In this part I wanted to find out which of 15 crystals that contain nitrogen has a density of 3.170 g/cm³, within 0.300 g/cm³. I calculated the density for one candidate at a time with PBE in GPAW. The candidates and their known mean atomic mass are given in the following table.

| candidate | structure | mean atomic mass (u) |
|---|---|---|
| ZrHf2CN2 | Imm2 | 81.4 |
| BaSrIN | R3m | 91.5 |
| Al3In2BN6 | P3m1 | 33.8 |
| ScBe2N2Cl | P-6m2 | 21.1 |
| TiWN2 | P-6m2 | 64.9 |
| AlIn2B5N8 | P3m1 | 26.4 |
| AlGa3P2N2 | Cmm2 | 40.8 |
| CaMgAgN | F-43m | 46.6 |
| HfTiRuN3 | P3m1 | 61.6 |
| MgZnIN | R3m | 57.6 |
| HfTaN2 | P-6m2 | 96.9 |
| HfTa2CrN4 | P3m1 | 81.1 |
| Ge2SnN4 | R3m | 45.7 |
| YAl2In3N6 | Cm | 47.6 |
| Zr2N2O | I4/mmm | 45.3 |

My choice was guided by a trend in earlier results for crystals that contain nitrogen: those with a higher mean atomic mass mostly also have a higher density.

For MgZnIN, the first candidate, I got a density of 5.461 g/cm³.

This was too high, so I chose a crystal with a lower mean atomic mass next: AlGa3P2N2, whose mean atomic mass is 40.8 u. It gave 4.223 g/cm³.

A linear estimate from the last two results pointed to a mean atomic mass of about 26.5 u. I picked AlIn2B5N8, with 26.4 u, as the closest remaining crystal and obtained 5.038 g/cm³.

Against my expectation, AlIn2B5N8 moved the result away from the target. So other things besides the mean atomic mass must play a role, and I carried on. Because the result was too high, I looked for a lower mean atomic mass and chose ScBe2N2Cl at 21.1 u. I got 3.269 g/cm³.

So this is the crystal I was searching for, and I stopped at this point.